Finding the biaxial strain in the (001) plane that gives CdTe (zinc blende) a chosen minimum optical phonon frequency

The minimum optical phonon frequency of CdTe (zinc blende) is to be brought to 141.4 cm⁻¹, within 0.7 cm⁻¹, by a suitable choice of biaxial strain in the (001) plane. The calculations use PBE+D3(BJ) in CP2K 2026.2. The choice is limited to -2.4, -1.2, +1.2 and +2.4 %, since these are the only settings at which runs can be made.

A first run is made at +1.2 %. It gives 143.3 cm⁻¹. With the result too high and only one point so far, a second run at −2.4 % is needed. It yields 148.5 cm⁻¹. A linear estimate from the last two results places the target near +2.5 %, so the next run is at +2.4 %, the closest setting. It gives 140.0 cm⁻¹. The search ends without a match. The target, 141.4 cm⁻¹, lies between the results of the neighbouring settings +1.2 % and +2.4 %, and both miss it by more than the tolerance. The nearest is +2.4 % at 140.0 cm⁻¹, and linear interpolation places the target near +1.9 %.